Biaxial strain in the (001) plane and the in-plane stress of Hf2Nb2Mo2C5 (Cm)

The task is to find the biaxial strain in the (001) plane at which Hf2Nb2Mo2C5 (Cm) has an in-plane stress of 4.29 GPa, to within 0.80 GPa. Calculations with PBEsol, run in VASP, are used for this. Calculations are available only at the following settings: -1.6, -0.8, +0.8 and +1.6 %.

A first calculation at -0.8 % gives -4.03 GPa. The value so far is too low. Since more stretching needs more tensile stress, the next setting is +0.8 %, which gives 3.80 GPa. Since this value is within the tolerance, no further run is needed. In total, the search took two runs.